The goal is a density of 3.53 g/cm³, within 0.06 g/cm³, for CdAl2O4 (spinel). The setting to adjust is the share of O replaced by S, and each run uses MACE-MPA-0 in MACE 0.3.16. Keep in mind that calculations are possible at 0, 25, 50, 87.5 and 100 % only.

We start at 25 % and obtain 4.67 g/cm³. At this point the result is too high, but one run cannot show the direction. A second run at 0 % yields 5.06 g/cm³. From a linear estimate based on the last two runs, the target lies near 98 %. The closest setting we can use is 100 %, giving 3.52 g/cm³. The target of 3.53 g/cm³ is now met within the tolerance, and the search is complete.